# Screening crystals of space group Cm that contain nitrogen for a target effective hole mass

For 10 crystals of space group Cm that contain nitrogen, the effective hole mass is computed candidate by candidate with r2SCAN in VASP until one reaches 0.686 mₑ within 0.040 mₑ.

The band gap of the candidates, known from previous calculations, is listed below.

```
candidate  band gap (eV)
YSc3AlN5             0.7
Y3Sc2AlN6            0.7
MgSi2SnN4            1.2
CaMgMo2N6            0.5
Y3Sc2InN6            0.9
Y3Sc2GaN6            0.8
Sc2AlB5N8            2.4
ScAl2GaN4            3.5
YSc2InN4             1.4
Al4In2P5N            0.3
```

Among crystals of space group Cm that contain nitrogen, previous calculations indicate that those with a larger band gap mostly have a larger effective hole mass, which is used to select the next candidate. Initial candidate: Y3Sc2InN6, with 0.415 mₑ. The value falls short of the target. YSc2InN4, whose band gap is larger at 1.4 eV, is calculated next. It gives 0.663 mₑ. The crystal therefore matches the target of 0.686 mₑ within tolerance, after two runs.